## Search among crystals of space group C222_1 that contain arsenic by formation energy

Among 8 crystals of space group C222_1 that contain arsenic, the aim is a formation energy of -0.2673 eV/atom within 0.0100 eV/atom. Candidates are calculated one after another with PBEsol in VASP 6.6.1. For each candidate, earlier calculations provide the volume per atom:

```
candidate   volume per atom (Å³)
Al3SbAsP                  23.997
In3As2P                   27.272
LaAs3O9                   15.548
Al3AsP2                   21.242
Al3SbAs2                  24.900
Ga2AgAsSeS                22.658
AlGa2AsP2                 21.014
Ga3SbAs2                  24.526
```

Earlier results for crystals of space group C222_1 that contain arsenic show that those with a larger volume per atom mostly also have a higher formation energy. This guides the choice of candidates.

The search begins with Ga2AgAsSeS, which gives -0.3860 eV/atom. The next candidate, Al3SbAsP, has a larger volume per atom (23.997 Å³), as the last result was too low. It gives -0.3309 eV/atom. The last two results, joined by a straight line, point to a volume per atom of about 25.543 Å³. Taking Al3SbAs2 (24.900 Å³), the closest remaining, gives -0.3071 eV/atom. Next is In3As2P, with a volume per atom of 27.272 Å³, closest among the remaining candidates to the estimate of 26.410 Å³ from a straight line through the last two results. It gives -0.1949 eV/atom. For a target of -0.2673 eV/atom, the expected volume per atom range is 24.900 Å³ to 27.272 Å³, given the results so far and the rule that steered the search. Among the candidates not yet tried, none lies in it. The closest computed value is -0.3071 eV/atom, belonging to Al3SbAs2.